Tuning the mean nearest-neighbour distance of BaZrAl2O6 (P4/mmm) through the pressure

We look for the pressure that gives BaZrAl2O6 (P4/mmm) a mean nearest-neighbour distance of 1.978 Å, within 0.002 Å, using r2SCAN calculations in GPAW 26.7.0. The available runs cover 0, 5, 10 and 20 GPa and nothing in between.

We start at 5 GPa and obtain 1.990 Å. It is known that pressure usually brings the atoms closer together. With the current value too high, the search moves to 20 GPa and obtains 1.955 Å.

A linear estimate from the last two results points to about 10.1 GPa. We run the nearest available setting, 10 GPa, and get 1.977 Å. With the target reached within the tolerance, no further runs are needed. In total the search took three runs.

The following table collects each run described so far, from first to last.

```
pressure (GPa)  mean nearest-neighbour distance (Å)
5                                             1.990
20                                            1.955
10                                            1.977
```